We search among 13 crystals that contain nitrogen for one with an effective hole mass of 0.225 mₑ within 0.040 mₑ, computing one candidate at a time with r2SCAN+D3(BJ) in VASP. For each candidate, the band gap is known from earlier calculations. The table lists these values.

| candidate | structure | band gap (eV) |
|---|---|---|
| AlN | wurtzite | 5.020 |
| BN | wurtzite | 5.709 |
| AlB4P2N3 | Cm | 1.057 |
| Au2C2SN2O | Pm | 1.882 |
| InBPN | R3m | 0.316 |
| Al2PN | Pmc2_1 | 1.014 |
| AlBAsN | P-6m2 | 0.845 |
| GaB5N6 | P-62m | 4.440 |
| B2PN | Cmm2 | 1.006 |
| InB6N7 | Fmm2 | 3.400 |
| NaLiSi4N6 | Cm | 5.389 |
| GaBAsN | Amm2 | 1.762 |
| GaB3PN3 | P3m1 | 0.680 |

Earlier results for crystals that contain nitrogen show that those with a larger band gap mostly have a larger effective hole mass. This guides the choice of the next candidate.

We start with GaB3PN3. The calculation gives 0.556 mₑ. The result lies above the target. We move to a smaller band gap and choose InBPN (0.316 eV), which yields 0.249 mₑ. The result lies within the tolerance. We take this crystal as the answer and end the search.